Out of 11 single layers, which one has an ionisation energy of 5.923 eV, to within 0.060 eV? I calculated the candidates one by one with r2SCAN+rVV10 in VASP. Before these calculations, the structures had been relaxed with a different method, r2SCAN+D3(BJ).

The band gap values below come from earlier calculations, one for each candidate.

| candidate | band gap (eV) |
|---|---|
| Zr3Se2S4 | 1.253 |
| In2TeSe | 1.801 |
| Bi2S2O | 1.143 |
| HfTiSe2S2 | 0.404 |
| MgZnI4 | 2.512 |
| ZrMo2O8 | 3.707 |
| Zr2HfSnS8 | 1.290 |
| GaSe | 2.547 |
| SbAsO4 | 4.266 |
| Ga2SeS | 2.661 |
| B2AsN | 1.526 |

Earlier results show that, for single layers, those with a larger band gap mostly have a higher ionisation energy. The choice of candidates follows this.

Starting with Bi2S2O, the calculated ionisation energy is 5.112 eV. Too low, so the next choice is In2TeSe, whose band gap is larger at 1.801 eV. The result is 5.910 eV. With this result the crystal counts as a match for 5.923 eV, and no further candidates need to be checked.